This section follows a search through 11 films that contain oxygen for an electron affinity of 2.316 eV, with a tolerance of 0.200 eV, where each candidate was calculated in turn with PBE in Quantum ESPRESSO 7.5. Known from earlier work, the mean nearest-neighbour distance of each candidate appears in the table below.

| candidate | crystal structure | film | mean nearest-neighbour distance (Å) |
|---|---|---|---|
| CaHfO2F2(11-20) | R3m | 3.7 Å | 2.06 |
| Sr2RuMoO6(100) | I4/m | 8.4 Å | 2.02 |
| Ga2O3(100) | C2/m | 6.1 Å | 1.89 |
| GeO2(0001) | P3_221 | 5.8 Å | 1.71 |
| AlInCdO4(11-20) | R3m | 5.0 Å | 1.96 |
| NaBiO2(001) | C2/c | 4.8 Å | 2.15 |
| LaGaO3(11-20) | R-3c | 5.6 Å | 2.02 |
| TiSnO4(010) | Cmmm | 13.4 Å | 1.98 |
| La2TeO2(101) | I4/mmm | 3.9 Å | 2.44 |
| ZnSnO3(11-20) | R3c | 8.0 Å | 1.99 |
| AlGaO3(0001) | R-3 | 4.5 Å | 1.82 |

For films that contain oxygen, previous results indicate that the electron affinity is mostly smaller when the mean nearest-neighbour distance is larger, and the search made use of this. The first candidate is Sr2RuMoO6(100), whose electron affinity comes out as 3.900 eV. Since the result lies above the target, the next candidate has a larger mean nearest-neighbour distance. It is NaBiO2(001), at 2.15 Å, and it gives 2.372 eV. That matches 2.316 eV within the tolerance, so this crystal is the one being looked for.